## Finding the pressure that gives GaCuSe2 (I-42d) the wanted mean nearest-neighbour distance

The goal is a mean nearest-neighbour distance of 2.3719 Å for GaCuSe2 (I-42d), within 0.0020 Å. We vary the pressure and calculate each setting with r2SCAN in the unnamed plane-wave code. We pick the answer from 0, 1, 2, 3 and 4 GPa, because those are the only settings we can run.

The first run, at 0 GPa, gives 2.4139 Å. The current value is too high. Physics tells us that pressure usually brings the atoms closer together. On that basis we pick 1 GPa next and get 2.4022 Å. Fitting a straight line to the last two runs puts the target near 3.6 GPa. We take 4 GPa, the closest setting, which yields 2.3715 Å. The result falls within the tolerance, and we stop after three runs.